**Which pressure gives RuO4 (C2/c) the effective electron mass I want**

I wanted the pressure at which RuO4 (C2/c) has an effective electron mass of 2.63 mₑ, to within 0.02 mₑ. To find it, I ran TASK in VASP. I used structures that had already been relaxed with HSE06+D3. I have 0, 1, 2 and 3 GPa to choose from when setting up runs, and nothing in between.

Starting at 1 GPa, I get 2.73 mₑ.

That is too high, and one run does not show which way to go, so I tried 2 GPa. It gives 2.62 mₑ.

That is close enough to 2.63 mₑ, so I ended the search here.